The aim was to find the biaxial strain in the (001) plane at which the density of SiGeSn (Cm) reached 4.75 g/cm³ within 0.01 g/cm³. This was determined from GFN1-xTB calculations in tblite. The grid of settings comprised -1.6, -0.8, 0, +0.8 and +1.6 % only.

A first calculation was made at 0 % and gave 4.71 g/cm³. The run so far had given a value that was too low. The next setting, -1.6 %, was taken on the side indicated because stretching a crystal usually lowers its density. It yielded 4.78 g/cm³. According to a linear estimate based on the last two runs, the target lay at about -0.91 %. The next run was therefore made at -0.8 %, giving 4.74 g/cm³. The result met the target of 4.75 g/cm³ within the tolerance, so no further runs were made.